### Search over thickness of a film with (11-20) faces for a target mean nearest-neighbour distance in Ta2AlC (R-3m)

We look for the thickness of a film with (11-20) faces that gives Ta2AlC (R-3m) a mean nearest-neighbour distance of 2.2637 Å, to within 0.0020 Å, using PBEsol in GPAW. The only settings we can calculate are 4.6, 6.2, 7.7 and 9.2 Å.

First run at 9.2 Å: 2.2983 Å. At the extreme setting tried first, the value is too high, so only one direction is open. The next run takes 7.7 Å and returns 2.2904 Å. The last step goes the right way but not far enough. We move on to 4.6 Å and get 2.2635 Å. This is within the tolerance, so the search stops here.